WMo (Imma): adjusting the thickness of a film with (001) faces to set the surface energy

Runs with MACE-MPA-0 in MACE were used to locate the thickness of a film with (001) faces at which the surface energy of WMo (Imma) equals 3.043 J/m² to within 0.005 J/m². Calculations can only be done at 4.4, 8.9, 13.3 and 17.8 Å.

At 13.3 Å, the first calculation gives 3.058 J/m². The value is above the target. With a single point the direction is unknown, so I tried 4.4 Å next, which gives 2.826 J/m². The results at 4.4 Å and 13.3 Å fall on either side of the target, so 8.9 Å was chosen between them. It gives 3.045 J/m². That result is within the tolerance of the target, which ends the search.